Finding the biaxial strain in the (010) plane that gives Si2N2O (Cmc2_1) a target volume per atom

We want to find the biaxial strain in the (010) plane at which Si2N2O (Cmc2_1) has a volume per atom of 12.4 Å³, to within 0.1 Å³, using PBE+D3(BJ) in CP2K. The calculations can only be carried out at -3, -1.5, 0, +1.5 and +3 %, so the answer has to come from among these settings.

At 0 %, the first calculation yields 11.8 Å³.
Our current value is too low. Physics points the way here: stretching a crystal usually gives it more volume. Following that, we moved to +3 % and obtained 12.4 Å³.
That is close enough to the target of 12.4 Å³, and no further runs are needed.